**Which strain along [111] under uniaxial stress gives the wanted minimum direct gap for MgO (rock salt)**

The minimum direct gap of MgO (rock salt) should come to 4.41 eV, within 0.02 eV. The question is which strain along [111] under uniaxial stress achieves this. Runs with WC in FLEUR are used to find out. Relaxation of the structures was done first, with PBEsol. Only 0, +1, +2 and +3 % can be used. Other settings are not available for runs.

The first run is at 0 %. It gives 4.68 eV. Run one sat at the edge of the available settings. It came out too high. The remaining candidates all lie on one side. Next is +1 %. Its value is 4.58 eV.

A straight line through the last two runs reaches the target at about +2.7 %. The nearest available setting is +3 %. It gives 4.37 eV. The target falls between the values at +1 % and +3 %. The next run goes in between, at +2 %. The result is 4.48 eV. +2 % and +3 % are neighbouring settings. The target of 4.41 eV lies between their results. Neither result is within the tolerance. The closest is +3 %, at 4.37 eV. A straight line between the two results reaches the target at about +2.6 %.